Goal: among 14 crystals that contain lithium, one with a formation energy of −0.52 eV/atom, within 0.10 eV/atom. The formation energy is calculated per candidate with SevenNet-0 in SevenNet 0.13.0. Known values of the volume per atom from earlier calculations are given for all candidates in the table below.

```
candidate        structure  volume per atom (Å³)
Li3SbO4             I4/mmm                 9.630
Li2MgPbP2O8            P-3                11.204
LiSbSeO                R3m                17.425
LiIn3Fe6Sb3          P-6m2                16.865
LiCu             CsCl type                12.614
LiCuAgS2             I-4m2                16.513
LiNbO3                 R3c                11.136
KLiTa2O6               R32                12.389
Li4BrCl3            P4/mmm                18.165
LiInPCl              P-6m2                27.682
LiAgS               I4/mmm                23.305
Ba2LiAlO4           P4/mmm                15.562
CsRb3Li2In2Cl12        R3m                28.482
Li2Nb2N3F3              C2                12.014
```

For crystals that contain lithium, earlier results link a larger volume per atom to a higher formation energy in most cases. The choice of candidates follows this rule.

First we calculate Ba2LiAlO4: the formation energy is −2.46 eV/atom. The result falls short of the target. We pick a crystal with a larger volume per atom, LiInPCl at 27.682 Å³, and obtain −0.51 eV/atom. The result matches the target of −0.52 eV/atom, so this is the crystal sought. The search ends after two runs.